At which thickness of a film with (100) faces does the electron affinity of GaAlP2 (P-4m2) reach 4.830 eV, within 0.006 eV? Calculations with LDA in Quantum ESPRESSO 7.5 answer this. Results can be obtained at 5.8, 9.6, 13.4 and 17.3 Å only.

The search starts at 13.4 Å. The result is 4.812 eV. The value is too low. A single run gives no direction, so the next try is at 9.6 Å. The result is 4.826 eV. This lies within the tolerance. The search ends after two runs.